Out of 8 crystals that contain gallium, we want one whose formation energy comes to -1.6690 eV/atom, with a tolerance of 0.0600 eV/atom. The formation energy is computed with PBEsol in CP2K 2026.2, one candidate after another. Earlier calculations give the volume per atom for each of the candidates, as listed below.

| candidate | structure | volume per atom (Å³) |
|---|---|---|
| Ga2InAsP2 | I-4m2 | 23.04 |
| LaYGa2O6 | P4/mmm | 11.39 |
| AlGa7Pt4 | P-43m | 17.36 |
| Al5GaSb6 | P3m1 | 30.04 |
| GaIn2SbAs2 | I-4m2 | 28.94 |
| Ga3As2P | Cc | 22.19 |
| AlGaS3 | R-3 | 17.75 |
| Ga7Sb3As4 | R3 | 25.75 |

Earlier results for crystals that contain gallium show that those with a larger volume per atom mostly have a higher formation energy. We use this to guide the choice. The search begins with Al5GaSb6. Its formation energy is -0.1144 eV/atom. We are above the target. The next crystal, AlGa7Pt4, has a smaller volume per atom (17.36 Å³) and gives -0.6196 eV/atom. Too high. We pick LaYGa2O6, whose volume per atom is smaller at 11.39 Å³, and obtain -2.5853 eV/atom. The search stops here with no hit. Judging from the results and the selection rule, the volume per atom of the wanted crystal should lie between 11.39 Å³ and 17.36 Å³, and no candidate left on the list has a volume per atom in that window. For reference, the nearest value came from LaYGa2O6: -2.5853 eV/atom.